With PBE in VASP, 13 crystals of two elements are calculated one at a time until a volume per atom within 0.90 Å³ of 8.86 Å³ is found. The candidates with their known mean atomic mass are as follows.

| candidate | structure | mean atomic mass (u) |
|---|---|---|
| TiSi2 | Cmcm | 34.68 |
| Ca2I | antifluorite | 69.02 |
| P3C | C2/m | 26.23 |
| AlN | P3m1 | 20.49 |
| AlN | Cmcm | 20.49 |
| MnH4 | P-3m1 | 11.79 |
| PbH2 | P4/nmm | 69.74 |
| SnO3 | P4/mmm | 41.68 |
| BTe | CsCl type | 69.20 |
| GaSn4 | Im-3m | 108.91 |
| Li3H8 | R-3m | 2.63 |
| Y5N | F-43m | 76.42 |
| SnSe3 | Fm-3m | 88.91 |

Within crystals of two elements, the mean atomic mass and the volume per atom have so far tended to rise together, those with a higher mean atomic mass mostly having a larger volume per atom. This informs the selection.

Candidate 1: Y5N. Result: 30.80 Å³.

This is too high, so a crystal with a lower mean atomic mass is taken next: Li3H8, with 2.63 u. It gives 6.91 Å³.

On a linear estimate the target corresponds to a mean atomic mass of about 8.65 u. Among those left, MnH4 lies closest with 11.79 u. Its result is 8.00 Å³.

That identifies the crystal in question, and the search stops here.